Question: at which pressure does the mean nearest-neighbour distance of MgH2 (rutile) reach 1.92 Å, within 0.01 Å? Answered by calculations with PBE+D4 in VASP. Settings that can be run are limited to 0, 4, 8 and 16 GPa.

Run 1, at 8 GPa, gives 1.82 Å. So far the value is too low. The next run uses 4 GPa, chosen because pressure usually brings the atoms closer together. It gives 1.86 Å. From a linear estimate through the last two points, the target lies at about -2.0 GPa. The nearest setting available is 0 GPa, which gives 1.92 Å. The target was 1.92 Å, and this result is within tolerance. Done.